### The phonon-limited resistivity at 300 K of Ti2GeC (P6_3/mmc) as a function of pressure: work so far

The question for Ti2GeC (P6_3/mmc) is at which pressure its phonon-limited resistivity at 300 K reaches 15.4 μΩ cm, within 0.3 μΩ cm. We answer it with PBEsol calculations in the unnamed code. The setup allows runs at 0, 3, 6, 9 and 12 GPa only, and nothing in between.

Our first calculation was done at 0 GPa. It gives 16.1 μΩ cm. The first run already used the setting at the end of the range, and its value came out too high. Only settings on one side remain, so the next run used 6 GPa, which gave 13.7 μΩ cm.

Drawing a straight line through the last two results puts the target at roughly 1.8 GPa. The next run was therefore at 3 GPa, the nearest available setting, and gives 14.8 μΩ cm. The search ends without a match. The target, 15.4 μΩ cm, falls between the results for the neighbouring settings 0 GPa and 3 GPa, and both lie outside the tolerance. We report 3 GPa, with 14.8 μΩ cm, as the closest. A linear interpolation suggests the target would be reached at about 1.6 GPa.